### Locating a crystal of a given formation energy among crystals that contain niobium

The study searches 10 crystals that contain niobium for one with a formation energy of −1.1870 eV/atom, within 0.0700 eV/atom. We compute the formation energy for one candidate after another, using PBE in Quantum ESPRESSO 7.5.

Previous calculations supply the mean nearest-neighbour distance for each candidate, listed here.

```json
[
  {"candidate": "Ba2NbAsO6 (P4/mmm)", "mean nearest-neighbour distance (Å)": 2.20},
  {"candidate": "NbN (WC type)", "mean nearest-neighbour distance (Å)": 2.23},
  {"candidate": "NbAsO5 (Cc)", "mean nearest-neighbour distance (Å)": 1.81},
  {"candidate": "HfNbO4 (I4_1md)", "mean nearest-neighbour distance (Å)": 2.04},
  {"candidate": "RbNbO3 (P4mm)", "mean nearest-neighbour distance (Å)": 2.10},
  {"candidate": "NbAlN (P4/nmm)", "mean nearest-neighbour distance (Å)": 2.29},
  {"candidate": "TaNb2N3 (P-3m1)", "mean nearest-neighbour distance (Å)": 2.20},
  {"candidate": "Ti2Nb3VN6 (Cm)", "mean nearest-neighbour distance (Å)": 2.10},
  {"candidate": "TaNbH2O6 (R-3)", "mean nearest-neighbour distance (Å)": 1.58},
  {"candidate": "Nb2AsP (Imm2)", "mean nearest-neighbour distance (Å)": 2.57}
]
```

Earlier results for crystals that contain niobium show that those with a larger mean nearest-neighbour distance mostly have a higher formation energy. This guides the choice of candidates.

NbAlN comes first and gives −0.5791 eV/atom. Too high. The next candidate, RbNbO3, has a smaller mean nearest-neighbour distance (2.10 Å) and yields −2.5044 eV/atom. From a linear estimate, the target lies at a mean nearest-neighbour distance of about 2.23 Å. Among the candidates left, NbN is closest with 2.23 Å, giving −1.1667 eV/atom. This crystal meets −1.1870 eV/atom, and the search concludes.